For LaYCo2Si2 (P4mm), we want to find the pressure at which the lattice parameter a comes to 3.88 Å, within 0.01 Å. We answer this with calculations using PET-OMat-S in UPET. Only the following settings are open to us for calculations: 0, 2, 4 and 6 GPa. Any answer must come from one of these.

As a starting point we choose 0 GPa, and the calculation gives 3.94 Å. Let us use what we know from physics. The current value is too high, and pressure usually shortens the lattice parameters. That points us toward 4 GPa, and the calculation gives 3.90 Å. A linear estimate from the last two runs puts the target at about 6.0 GPa. The nearest setting we can use is 6 GPa, which gives 3.88 Å. This is close enough to the target of 3.88 Å, so the search ends after three runs.